This report tracks a search for the pressure that brings the density of TiCoCu2 (P4mm) to 8.284 g/cm³ within 0.010 g/cm³, using PBEsol in VASP. Only the settings 0, 1.5, 3, 4.5 and 6 GPa are available for runs.

The first result, at 4.5 GPa, is 8.219 g/cm³. It is known that pressure raises the density. With the value too low, the next setting is 6 GPa, and it gives 8.280 g/cm³. This is within tolerance of the target, so the search ends.